The question here is which pressure brings the lattice parameter c of Ga (Cmce) to 4.4366 Å within 0.0100 Å, and we address it with r2SCAN in the unnamed code. Runs were possible at 0, 5, 10 and 20 GPa and at no other settings, which limits the question to these points.

A first calculation at 0 GPa gives 4.5291 Å. The value so far was too high. Because pressure usually shortens the lattice parameters, the next run used 5 GPa, which gave 4.4359 Å.

This meets the target of 4.4366 Å within the tolerance, and the search stops. An interpolation between the runs places an exact value of 4.4366 Å at roughly 4.96 GPa.